# Finding the pressure that gives ZrSiO4 (R-3m) a chosen lattice parameter a

The aim is to find the pressure giving ZrSiO4 (R-3m) a lattice parameter a of 5.3946 Å, accurate to 0.0070 Å. Each run is a PBE calculation in VASP 6.6.1. Any answer must be taken from the settings that can actually be run, which are 0, 2, 4 and 6 GPa.

A first calculation at 0 GPa yields 5.5471 Å. So far the result is too high, and we know that pressure usually shortens the lattice parameters. That points to 2 GPa as the next setting. It gives 5.4939 Å. A linear estimate from the last two runs gives about 5.7 GPa. The nearest setting we can use is 6 GPa, and it yields 5.3983 Å. The result lies within the tolerance, which ends the search after three runs.